Which of 10 crystals that contain oxygen has a density of 4.609 g/cm³, within 0.200 g/cm³? To answer this, PBEsol calculations in Quantum ESPRESSO were run for one candidate at a time.

The mean atomic mass of each candidate was already known and is listed below.

```
candidate,structure,mean atomic mass (u)
Si2GeSnO8,C2,31.29
SiGe3O8,Cmmm,31.16
Ge2N2O,Imm2,37.85
SrCaTiMnO6,Pmmm,32.65
SiGePb2O8,P3m1,53.59
Na8TiSiO8,P1,21.55
BaMgHfTiO6,F-43m,48.40
HfSnO4,Pmmm,60.20
Al2Ga3Bi3O12,R3,54.10
ZrGeO4,P2/c,37.98
```

Earlier results for crystals that contain oxygen showed that those with a higher mean atomic mass mostly had a higher density. This trend guided the choice of candidates.

1. First, Na8TiSiO8 was calculated. Its density came out as 2.653 g/cm³.
2. The result lay below the target. The next candidate, Ge2N2O, had a higher mean atomic mass (37.85 u) and gave 4.538 g/cm³.

This crystal met the target, so the search stopped here.